**Crystals of space group P3m1: screening by Young's modulus**

The question considered here is which of 15 crystals of space group P3m1 has a Young's modulus of 31.7 GPa, within 3.0 GPa. The Young's modulus is calculated for one candidate at a time with PET-OMat-S+D3(BJ) in UPET. Earlier calculations provide the mean nearest-neighbour distance for every candidate. These values are given in the following table.

```json
[
  {"candidate": "Zn3CdSe2S2", "mean nearest-neighbour distance (Å)": 2.41},
  {"candidate": "Si3SnC4", "mean nearest-neighbour distance (Å)": 1.90},
  {"candidate": "Al2In2Se3S", "mean nearest-neighbour distance (Å)": 2.53},
  {"candidate": "TiPBr", "mean nearest-neighbour distance (Å)": 2.49},
  {"candidate": "Al2TeSe", "mean nearest-neighbour distance (Å)": 2.55},
  {"candidate": "Cd2HgSe3", "mean nearest-neighbour distance (Å)": 2.66},
  {"candidate": "ScInSe3", "mean nearest-neighbour distance (Å)": 2.60},
  {"candidate": "V2Sn2SeS7", "mean nearest-neighbour distance (Å)": 2.48},
  {"candidate": "Al4TeSeS2", "mean nearest-neighbour distance (Å)": 2.44},
  {"candidate": "Be3HgSeS3", "mean nearest-neighbour distance (Å)": 2.15},
  {"candidate": "HgPbSe2", "mean nearest-neighbour distance (Å)": 2.72},
  {"candidate": "AlInAsP", "mean nearest-neighbour distance (Å)": 2.47},
  {"candidate": "Si4Se7S", "mean nearest-neighbour distance (Å)": 2.41},
  {"candidate": "ZrHfSn3Se5S5", "mean nearest-neighbour distance (Å)": 2.63},
  {"candidate": "ZrPCl", "mean nearest-neighbour distance (Å)": 2.57}
]
```

For crystals of space group P3m1, previous results indicate that the Young's modulus is mostly lower where the mean nearest-neighbour distance is larger. The choice of the next candidate is based on this trend. The first calculation concerns V2Sn2SeS7, and the result is 56.7 GPa. A larger mean nearest-neighbour distance is called for, as the last value was too high. For Al2TeSe, with a mean nearest-neighbour distance of 2.55 Å, the calculation gives 32.7 GPa. This value agrees with the target of 31.7 GPa within the tolerance, so this crystal is the one sought.